To find the biaxial strain in the (0001) plane that brings the minimum direct gap of InSe (R3m) to 1.6 eV within 0.1 eV, a series of HSEsol calculations was run in VASP 6.6.1. The crystal structures had previously been relaxed with r2SCAN+D3(BJ). Calculations are, however, available only at -3, -2, -1 and 0 %, so the answer must be drawn from these settings alone.

The calculation at 0 % returns 1.0 eV.
-1 % is taken next, because the first run, made at the outermost setting, returned a value that was too low and so left only one direction open. The value at -1 % is 1.2 eV.
A linear estimate from the last two points places the target near -3.0 %, so the next run is at -3 %, the closest setting available. It gives 1.6 eV.
The target of 1.6 eV is thereby met to within the tolerance, and the search stops here.

The table that follows sets out all of these runs in the sequence in which they were performed.

\begin{tabular}{lr}
\hline
strain (\%) & minimum direct gap (eV) \\
\hline
0 & 1.0 \\
-1 & 1.2 \\
-3 & 1.6 \\
\hline
\end{tabular}